The question is which of 11 crystals with the fluorite structure has a minimum optical phonon frequency of 725.97 cm⁻¹, to within 30.00 cm⁻¹. The minimum optical phonon frequency is calculated for one candidate at a time with PET-MAD-S 1.6 in UPET 0.3.1. Each candidate's mean atomic mass is already on hand and is given in the table below.

| candidate | mean atomic mass (u) |
|---|---|
| PbF2 | 81.73 |
| CdF2 | 50.14 |
| LaN2 | 55.64 |
| NiSi2 | 38.29 |
| TiH2 | 16.63 |
| CaH2 | 14.03 |
| ZrO2 | 41.07 |
| PtSn2 | 144.17 |
| MgF2 | 20.77 |
| YH2 | 30.31 |
| LiGa2 | 48.80 |

Among crystals with the fluorite structure, a higher mean atomic mass has mostly gone with a lower minimum optical phonon frequency in earlier results. The search uses this as a guide.

1. First up is MgF2, which gives 272.07 cm⁻¹.
2. Below target, hence a candidate with a lower mean atomic mass: CaH2, with 14.03 u, giving 725.13 cm⁻¹.

That matches the target of 725.97 cm⁻¹. Search closed after two runs.